For VMoN2 (P-3m1), we look for the biaxial strain in the (0001) plane that gives a Fermi velocity of 4.675 ×10⁵ m/s within 0.020 ×10⁵ m/s. The Fermi velocity is calculated with PBEsol, using VASP. Runs can be done at -2.4, -1.2, 0, +1.2 and +2.4 %, and at no other setting.

The first run, at 0 %, gives 4.948 ×10⁵ m/s. The result is too high, and one point does not give a direction. A second run at -1.2 % gives 5.051 ×10⁵ m/s. A linear estimate from the last two runs puts the target near +3.2 %. We use the closest available setting, +2.4 %. It gives 4.666 ×10⁵ m/s. This lies within the tolerance around the target, and the search is complete after three runs.